Strain along [001] under uniaxial stress as a means of setting the volume per atom of Mg4Si2GeSnN8 (P1)

At which strain along [001] under uniaxial stress does the volume per atom of Mg4Si2GeSnN8 (P1) reach 12.068 Å³, within 0.009 Å³? This was determined by MACE-MPA-0 calculations in MACE. Results can be obtained at -2, -1, 0, +1 and +2 %, but not at intermediate or further settings.

The value obtained at +2 %, the starting point, is 12.147 Å³. So far the value is too high. It is known that stretching a crystal usually gives it more volume. The search therefore continues with 0 %, and the result is 12.066 Å³. As this lies within the tolerance around the target value, 12.068 Å³, the search stops here after two runs. An interpolation between the runs places the exact target of 12.068 Å³ near +0.05 %.